**Which of the crystals that contain tellurium has the wanted transverse speed of sound**

Which of 13 crystals that contain tellurium reaches a transverse speed of sound of 2.038 km/s, within 0.040 km/s? PBEsol+D3(BJ) calculations in SIESTA test one candidate at a time. Already known for all candidates is the mean atomic mass:

```json
[
  {"candidate": "CdTe", "structure": "wurtzite", "mean atomic mass (u)": 120.0},
  {"candidate": "Ca4Te3Se", "structure": "Pm-3m", "mean atomic mass (u)": 77.8},
  {"candidate": "Mg2HgTe2Se", "structure": "I-4m2", "mean atomic mass (u)": 97.2},
  {"candidate": "HgTe", "structure": "wurtzite", "mean atomic mass (u)": 164.1},
  {"candidate": "Zn5Te2S3", "structure": "I-4m2", "mean atomic mass (u)": 67.8},
  {"candidate": "HgTe", "structure": "zinc blende", "mean atomic mass (u)": 164.1},
  {"candidate": "ZnTe", "structure": "wurtzite", "mean atomic mass (u)": 96.5},
  {"candidate": "Na5Li3Te4", "structure": "P-43m", "mean atomic mass (u)": 53.8},
  {"candidate": "Zn4TeSeS2", "structure": "P-42m", "mean atomic mass (u)": 66.5},
  {"candidate": "Zn4Te3Se", "structure": "P-43m", "mean atomic mass (u)": 90.4},
  {"candidate": "Zn4Te2SeS", "structure": "P-42m", "mean atomic mass (u)": 78.5},
  {"candidate": "MgCdTe2", "structure": "P-4m2", "mean atomic mass (u)": 98.0},
  {"candidate": "Zn2HgTe2Se", "structure": "I-4m2", "mean atomic mass (u)": 110.9}
]
```

Earlier results for crystals that contain tellurium show that a higher mean atomic mass mostly goes with a lower transverse speed of sound, which guides the choice.

1. ZnTe comes first. Its transverse speed of sound is 1.860 km/s.
2. To go up, the next choice is Zn4Te2SeS, whose mean atomic mass of 78.5 u is lower. It gives 2.063 km/s.

With this result the search has found its crystal, after two runs.